### Looking among crystals that contain gallium for one with a given formation energy

Here 10 crystals that contain gallium are screened for a formation energy of -0.357 eV/atom, with a tolerance of 0.030 eV/atom, by calculating one candidate after the other with PET-OMat-S in UPET.

The candidates and their mean nearest-neighbour distances, as obtained in earlier calculations, are as follows:

| candidate | mean nearest-neighbour distance (Å) |
|---|---|
| Y4GaN5 (R3m) | 2.1863 |
| AlGaIn2AsP3 (P1) | 2.4483 |
| Mn2GaAg4Si (R-3m) | 2.7639 |
| AlGaInN3 (P2_1) | 1.9599 |
| Ga2PdPt (P4/mmm) | 2.7056 |
| GaIn3Bi4 (P-43m) | 2.8814 |
| AlGa2In2As2P3 (Cm) | 2.4448 |
| GaP (zinc blende) | 2.3844 |
| GaAlSb2 (P3m1) | 2.6922 |
| HfTi5Ga4 (P4/m) | 2.6244 |

Earlier results for crystals that contain gallium show that those with a larger mean nearest-neighbour distance mostly have a higher formation energy, which helps guide the choice of the next candidate.

1. First up is Y4GaN5, with a result of -1.242 eV/atom.
2. That is too low, so the next candidate should have a mean nearest-neighbour distance that is larger: GaIn3Bi4, with 2.8814 Å. It gives 0.040 eV/atom.
3. Drawing a straight line through the two most recent results suggests a mean nearest-neighbour distance near 2.6661 Å, so the next candidate is GaAlSb2, with 2.6922 Å, which yields -0.139 eV/atom.
4. A straight line through the last two results puts the target at a mean nearest-neighbour distance of about 2.4618 Å. Of the remaining candidates, AlGaIn2AsP3 comes closest at 2.4483 Å, and it gives -0.343 eV/atom.

This is the one we were after, which ends the search after four runs.